Goal: find the share of As replaced by P at which the volume per atom of K5AuAs2 (P6_3/mmc) reaches 32.19 Å³, within 0.10 Å³. We run PET-OMAD-S calculations in UPET. The setup allows runs at 0, 25, 50, 75 and 100 % and at no other settings.

At 50 % the calculation returns 32.60 Å³.
That is too high, and one run does not show which way to go. A second run at 0 % gives 33.61 Å³.
A straight line through the last two runs reaches the target at about 70 %. The nearest available setting is 75 %, and it gives 32.12 Å³.
This is within the tolerance, so the search stops here.